At which biaxial strain in the (0001) plane does the density of Al2O3 (R-3c) reach 4.04 g/cm³, within 0.01 g/cm³? We answer this with HSE06 calculations in VASP. We can only run the calculation at the following settings: -2.25, -1.5, -0.75 and 0 %.

We start at 0 % and obtain 4.00 g/cm³.

The current value is too low, and since stretching a crystal usually lowers its density, we choose -0.75 % for the next run. It yields 4.04 g/cm³. This matches the target of 4.04 g/cm³ within the tolerance, so the search stops after two runs.